Using MACE-MPA-0 in MACE 0.3.16, we search for the biaxial strain in the (001) plane at which the volume per atom of Nb3Mo3C4 (P4mm) comes to 12.50 Å³, allowing a deviation of 0.02 Å³. We can run the calculation only at -1.6, -0.8, 0, +0.8 and +1.6 %.

A first calculation at 0 % returns 12.38 Å³. So far the value is too low. Given that stretching a crystal usually gives it more volume, the search turns to +1.6 %, where the calculation yields 12.61 Å³. A linear estimate from the last two runs places the target near +0.83 %. We run at +0.8 %, the closest available setting, and obtain 12.50 Å³. With this value inside the tolerance, the search stops. It takes three runs in all.